Locating the biaxial strain in the (0001) plane that yields a desired minimum optical phonon frequency for CuPt (R-3m)

This section locates the biaxial strain in the (0001) plane at which the calculated minimum optical phonon frequency of CuPt (R-3m) equals 105.2 cm⁻¹, within 0.7 cm⁻¹. All runs use MEAM in LAMMPS 22 Jul 2025. The accessible settings are restricted to 0, +1, +2 and +3 %.

A first calculation at +3 % returns 110.0 cm⁻¹.

The opening run at the edge of the range produced a value that is too high. With one side excluded, the search continues at +2 %, which yields 105.6 cm⁻¹. The search is complete after two runs, since this value matches the target within the tolerance.